Which share of Ti replaced by Zr gives the wanted mean nearest-neighbour distance for Hf4Ti3IrSi8 (Pm)

The task is to find the share of Ti replaced by Zr at which the mean nearest-neighbour distance of Hf4Ti3IrSi8 (Pm) reaches 2.5737 Å, within 0.0020 Å. Calculations with PET-OMat-S in UPET 0.3.1 answer it. Settings are fixed in advance. They are 0, 33.3, 66.7 and 100 %, and runs are possible at these only.

A first calculation at 66.7 % gives 2.5562 Å. The result lies below the target. A second setting is needed to see the trend. At 0 %, the value is 2.5344 Å. The last step went the wrong way. The next run is at 100 %, on the other side. It gives 2.5734 Å. This lies within the tolerance. The search took three runs.